The Debye temperature of CaMg2Sb2 (P-3m1) should reach 258.9 K, within 5.0 K. The share of Mg replaced by Cd needed for this is found by PET-OMAD-S calculations in UPET. Only the settings 0, 25, 50, 75 and 100 % are accessible to the calculations.

Starting at 0 %, the result is 281.3 K.

With the value of the first run too high at the extreme setting, the search can proceed in one direction only. It continues with 25 %, giving 258.4 K.

This lies within the tolerance, and the search is complete.